The lattice parameter c of Al3In3P2N4 (P3m1) depends on the pressure, and PBE runs in GPAW are used to find where it reaches 17.68 Å, within 0.02 Å. The workflow accepts 0, 3, 6 and 9 GPa as settings and no others.

Starting at 0 GPa, the run returns 17.98 Å. 6 GPa is chosen next because the value is too high and pressure usually shortens the lattice parameters. The calculation returns 17.77 Å. A straight line through the last two runs reaches the target at about 8.6 GPa. The nearest available setting is 9 GPa, which gives 17.68 Å. The run at 9 GPa, with 17.68 Å, meets the target of 17.68 Å. In total the search needed three runs.